We screen 14 crystals that contain rhenium for a density of 14.5 g/cm³, with a tolerance of 0.4 g/cm³. Each calculation uses PBE in VASP 6.6.1 and treats a single candidate.

The following table gives the known mean atomic mass for all candidates.

| candidate | mean atomic mass (u) |
|---|---|
| Rh2Re (P6/mmm) | 131 |
| Re2Te (antifluorite) | 167 |
| Mg3Re2 (Pm-3m) | 89 |
| LiRe3 (P6_3/mmc) | 141 |
| BeRe2 (rutile) | 127 |
| ReCl3 (Pm-3n) | 73 |
| PtReB (P4/mmm) | 131 |
| Mg3Re (P6_3/mmc) | 65 |
| Ba2SrRe (P-6m2) | 137 |
| CaRe2 (fluorite) | 137 |
| ReW (CsCl type) | 185 |
| SrRe2 (cubic Laves) | 153 |
| MgRe (WC type) | 105 |
| ReB3 (Pmm2) | 55 |

Among crystals that contain rhenium, those with a higher mean atomic mass mostly have a higher density, according to earlier results. The search uses this trend.

The first candidate is MgRe. Its density comes out as 10.9 g/cm³. This falls short of the target. The next candidate has a higher mean atomic mass. We choose Ba2SrRe, with 137 u, which yields 5.4 g/cm³. Ba2SrRe does not follow the trend. Its result moves away from the target, so the mean atomic mass is not the sole guide. The search goes on. Since the value is below the target, we try Re2Te, with a higher mean atomic mass of 167 u. This gives 14.4 g/cm³. It matches 14.5 g/cm³ within the tolerance. The search ends after three runs.